Using PBEsol in GPAW 26.7.0, we will calculate the Fermi velocity of 15 crystals that contain tin one by one until we find one at 6.965 ×10⁵ m/s, allowing a deviation of 0.300 ×10⁵ m/s. Here is the mean nearest-neighbour distance of every candidate, taken from earlier calculations:

| candidate | mean nearest-neighbour distance (Å) |
|---|---|
| Cu2AuSn (P4/mmm) | 2.7658 |
| ZnPt2Sn (F-43m) | 2.7643 |
| ScCuSn (half-Heusler) | 2.6613 |
| CuSnSb2 (Heusler) | 3.0844 |
| CaCdSn2 (Amm2) | 3.0065 |
| TaGeSnC (Pmm2) | 2.2352 |
| SrAlSn (P-6m2) | 2.9361 |
| Li2AgSn (Heusler) | 2.7850 |
| NaSn (P4/mmm) | 3.1801 |
| PdSn (CsCl type) | 2.8671 |
| Mg2CdSn (F-43m) | 3.0926 |
| ScNi2Sn (Heusler) | 2.6722 |
| ZrRh2Sn (Heusler) | 2.7961 |
| Mg3Sn (Cu3Au type) | 3.1390 |
| LuNi2Sn (Heusler) | 2.7305 |

Since earlier results for crystals that contain tin show that a larger mean nearest-neighbour distance mostly comes with a higher Fermi velocity, the mean nearest-neighbour distance gives us a hint about where to look. The first candidate is ScNi2Sn, and its Fermi velocity comes out as 3.765 ×10⁵ m/s. This is too low, so a crystal with a larger mean nearest-neighbour distance is taken next: SrAlSn, with 2.9361 Å. It gives 6.543 ×10⁵ m/s. Next, we draw a straight line through the last two results. It meets the target near a mean nearest-neighbour distance of 2.9762 Å, so we take CaCdSn2, the closest remaining candidate at 3.0065 Å, and get 6.908 ×10⁵ m/s. Here we have found the crystal we wanted, after three runs.